We want to find the biaxial strain in the (010) plane at which NiRuSiGe (P2_1/m) has a volume per atom of 13.779 Å³, with a tolerance of 0.030 Å³. To do this, we run PBEsol calculations in SIESTA at several settings. Runs were not possible at arbitrary settings. We could use 0, +1.5, +3 and +4.5 % and no others.

We begin at 0 % and obtain 13.357 Å³. The result so far is too low. Since stretching a crystal usually gives it more volume, the next setting should lie on the side that corrects this, so we ran +3 %, which gave 13.761 Å³. That is close enough to the target of 13.779 Å³, and no further runs were needed. In total the search took two runs.